We want the band gap of Ga2TeSe (P3m1) to be 0.75 eV, give or take 0.02 eV. The setting we change is the biaxial strain in the (0001) plane. Each run is a vdW-DF-cx calculation in SIESTA. Before these calculations, the structures had been relaxed with r2SCAN+D3(BJ). The calculations can be done at -1.6, -0.8, 0, +0.8 and +1.6 %. No other settings are available.

We start at 0 %. The result is 0.46 eV.

This is below the target. One point alone shows no direction, so we add a run at -1.6 %. It gives 0.75 eV.

The search ends here, after two runs, since this result meets the target within the tolerance.